Picking a crystal by minimum direct gap from among crystals with the rock-salt structure

Which of these 13 crystals with the rock-salt structure has a minimum direct gap of 6.0 eV? We accept anything within 0.1 eV and check candidates one by one with HSE06@PBE calculations in GPAW. The geometry of each crystal comes from an earlier relaxation with r2SCAN.

The mean atomic mass is known for each crystal on the list:

```
candidate  mean atomic mass (u)
KCl                       37.27
NaBr                      51.45
LiBr                      43.42
CsBr                     106.41
LiI                       66.92
CaO                       28.04
LiF                       12.97
AgBr                      93.89
NaCl                      29.22
KI                        83.00
CsCl                      84.18
SrO                       51.81
LiCl                      21.20
```

To choose the next candidate, we lean on earlier results for crystals with the rock-salt structure, which show that those with a higher mean atomic mass mostly have a smaller minimum direct gap.

Starting with AgBr, the minimum direct gap is 3.6 eV.

As the result falls short of the target, SrO, with a lower mean atomic mass of 51.81 u, is calculated next and gives 5.1 eV.

A straight line through the last two results puts the target at a mean atomic mass of about 26.56 u. Of the crystals left, CaO comes closest with 28.04 u, and it gives 6.0 eV.

That matches the target of 6.0 eV, and we can stop after three runs.